Search over strain along [111] under uniaxial stress for a chosen volume per atom of GaCo (CsCl type)

The question is which strain along [111] under uniaxial stress brings the volume per atom of GaCo (CsCl type) to 11.478 Å³, within 0.009 Å³. Each run uses PET-MAD-S 1.6 in UPET. Available settings for runs: -1.6, -0.8, 0, +0.8 and +1.6 %, and none in between.

Starting at +1.6 % gives 11.526 Å³. So far the result is too high, and stretching a crystal usually gives it more volume. The search therefore moves to +0.8 %: 11.481 Å³. That meets the target of 11.478 Å³ within tolerance. The search stops here, after two runs.